### The mean nearest-neighbour distance as a selection criterion for crystals that contain selenium

Out of 12 crystals that contain selenium we seek one whose mean nearest-neighbour distance is 2.764 Å to within 0.030 Å, computing the mean nearest-neighbour distance for one candidate at a time with PET-OMAD-S in UPET 0.3.1.

Known values of the mean atomic mass for the candidates are as follows.

```
candidate,mean atomic mass (u)
Na3PSe3 (P2_13),48
Zn6Cd2SeS7 (P3m1),58
Cu2HgSnSeS3 (Cm),78
Be5SeS4 (I-4m2),25
In3AgSbAsSe2 (Pm),101
CdHg2Se2S (Cmc2_1),117
KPH2SeO3 (Cm),25
SnPb3Te2Se2 (C2/m),144
Cd3SeS2 (P3m1),80
Cd2Hg2Te3Se (R3m),136
Al2CuAuSe4 (I-4),79
CdHgSeS (Ima2),106
```

Among crystals that contain selenium, a higher mean atomic mass has mostly gone together with a larger mean nearest-neighbour distance in earlier results. The search uses this as a guide. The first run is for In3AgSbAsSe2 and gives 2.641 Å. The value is too low, so the search turns to a higher mean atomic mass: CdHg2Se2S, at 117 u, gives 2.570 Å. With CdHg2Se2S the value moved away from the target, contrary to the rule of thumb. The mean atomic mass evidently does not decide everything, and the search goes on. Since the value is too low, the next crystal should have a higher mean atomic mass. The choice is Cd2Hg2Te3Se, at 136 u, and it yields 2.748 Å. The deviation is within the tolerance. The crystal sought has therefore been found after three runs.